The aim of this part of the work was to locate the thickness of a film with (110) faces for which the density of states near the Fermi level of GaCo (CsCl type) equals 1.02 states/eV per atom within a tolerance of 0.02 states/eV per atom. The calculations were carried out with PBEsol in VASP. The structures entering the calculations were taken from an earlier relaxation with PBE. Since runs are possible only at 6.1, 8.1, 10.2 and 12.2 Å, the answer is restricted to these values.

An initial calculation at 12.2 Å yields 0.61 states/eV per atom. With the first run at the edge of the range giving too low a value, the search could continue in one direction only, and the run at 10.2 Å then gave 0.67 states/eV per atom. Although the change went the right way, it was too small, and the next calculation was therefore made further on, at 8.1 Å. It yields 0.82 states/eV per atom. The last step moved the value in the right direction but not far enough, so we continued to 6.1 Å, which gives 1.02 states/eV per atom. This is close enough to the target of 1.02 states/eV per atom to fall within the tolerance, which ended the search.